## Target minimum optical phonon frequency among crystals of three elements

A crystal with a minimum optical phonon frequency of 69.95 cm⁻¹, within 8.00 cm⁻¹, is sought among 12 crystals of three elements. One candidate at a time is calculated with PBE in SIESTA 5.4.2.

Previous calculations give the bulk modulus of all candidates. They are shown in the following table.

| candidate | bulk modulus (GPa) |
|---|---|
| CdCoO2 (P-4m2) | 114 |
| B2PN (R3m) | 207 |
| NbCoRu2 (P4/mmm) | 259 |
| Mg3InB (Pm-3m) | 53 |
| TiNbSi2 (P-6m2) | 148 |
| GaInSb2 (R-3m) | 51 |
| Li2LaGa (Heusler) | 38 |
| Ca2AsH (P4/mmm) | 43 |
| Sc3TiN4 (Pm-3m) | 214 |
| In3As2P (I-4m2) | 51 |
| K4SnTe4 (P-43m) | 13 |
| Al3Sb2As (P3m1) | 54 |

For crystals of three elements, earlier results link the bulk modulus to the minimum optical phonon frequency. Those with a higher bulk modulus mostly have a higher minimum optical phonon frequency. The search makes use of this trend.

Candidate 1 is B2PN. Its minimum optical phonon frequency is 294.08 cm⁻¹. The result is above the target. A lower bulk modulus is chosen next: K4SnTe4, with 13 GPa, which gives 16.49 cm⁻¹. The result is below the target. A higher bulk modulus is chosen next: Al3Sb2As, with 54 GPa, which gives 49.01 cm⁻¹. Since the value is too low, CdCoO2 is taken next for its higher bulk modulus of 114 GPa. The result is 87.55 cm⁻¹. The search ended without a match after four runs. Based on the results so far and the search rule, the sought crystal should have a bulk modulus between 54 GPa and 114 GPa. None of the untried candidates falls in this range. The closest result was that of CdCoO2, with 87.55 cm⁻¹.